Question: at which biaxial strain in the (0001) plane does the in-plane stress of GaAlN2 (R3m) reach 7.6 GPa, within 0.8 GPa? Answered by calculations with r2SCAN in VASP 6.6.1. Settings that can be run are limited to -1.6, -0.8, +0.8 and +1.6 %.

Run 1, at -0.8 %, gives -4.1 GPa. Value too low at this point. Because more stretching needs more tensile stress, the correction points toward +0.8 %. Run at +0.8 %: 3.9 GPa. Straight-line estimate: +1.54 %. Next run at the nearest available setting, +1.6 %. Result 7.5 GPa. The target was 7.6 GPa, and this result is within tolerance. Done.